Among 12 crystals that contain gallium, I searched for a volume per atom of 23.8 Å³ within 0.4 Å³, running PBE in VASP 6.6.1 for one candidate at a time.

For guidance, the known mean atomic mass of every candidate is listed below.

| candidate | structure | mean atomic mass (u) |
|---|---|---|
| Al3GaP2N2 | Pm | 30.1 |
| MnGaNiPt | F-43m | 94.6 |
| NdGa2Ni3 | P-62m | 76.6 |
| GaPb3 | P6_3/mmc | 172.8 |
| SmZnGaCo2 | P4/nmm | 80.7 |
| Nb3AlGa2N8 | Pm | 39.8 |
| Lu3Ga10Ni | Cm | 91.5 |
| NdGa6Fe6 | Immm | 69.0 |
| GaFe3Bi | R-3m | 89.2 |
| Ga2NiSe4 | I-42m | 73.4 |
| Sc8AlGaN10 | P-1 | 29.8 |
| Dy3GaFeSe7 | P6_3 | 97.2 |

For crystals that contain gallium, previous results show a trend: higher mean atomic mass, mostly larger volume per atom. The choice of candidates follows it.

The first run, for NdGa2Ni3, gives 15.7 Å³. Too low. Moving to a higher mean atomic mass, I ran Dy3GaFeSe7 (mean atomic mass 97.2 u) and got 23.5 Å³. This crystal meets the target within the tolerance. Total: two runs.